We seek the biaxial strain in the (100) plane at which InTe (I4/mcm) has a mean nearest-neighbour distance of 3.030 Å, to within 0.001 Å, and we use PET-OMat-S in UPET 0.3.1 to find it. We can run the calculation only at -2.4, -1.6, -0.8 and 0 %.

The first run, at -0.8 %, gives 3.040 Å. The value so far is too high. Since stretching a crystal usually moves its atoms apart, the next run moves to -1.6 %, which gives 3.030 Å. This lies within the tolerance, and the search ends after two runs.